Finding the pressure that gives LiNbS2 (P6_3/mmc) a chosen lattice parameter a

At which pressure does the lattice parameter a of LiNbS2 (P6_3/mmc) reach 3.35 Å, within 0.01 Å? Calculations with PBE in Quantum ESPRESSO answer this. Calculations are available only at 0, 2, 4 and 8 GPa.

The first result, at 4 GPa, is 3.33 Å. The value so far is too low. Since pressure usually shortens the lattice parameters, the next setting is 0 GPa, which gives 3.37 Å. The last two runs, joined by a straight line, point to about 2.0 GPa. At 2 GPa, the nearest available setting, the value is 3.35 Å. That is close enough to 3.35 Å. The search needed three runs in all.